## Adjusting the biaxial strain in the (0001) plane to reach a set volume per atom in Cd2SeS (R3m)

At which biaxial strain in the (0001) plane does the volume per atom of Cd2SeS (R3m) come to 26.556 Å³, within 0.040 Å³? This was determined from PBEsol calculations performed in GPAW. Runs are available at 0, +1, +2 and +3 % and at no other settings.

The search started at +3 %, where the value obtained was 27.126 Å³. The value obtained so far was too high. Since stretching a crystal usually gives it more volume, the next run used +1 %, which gave 26.546 Å³. The result is within the tolerance, and no further runs were needed. In total the search took two runs.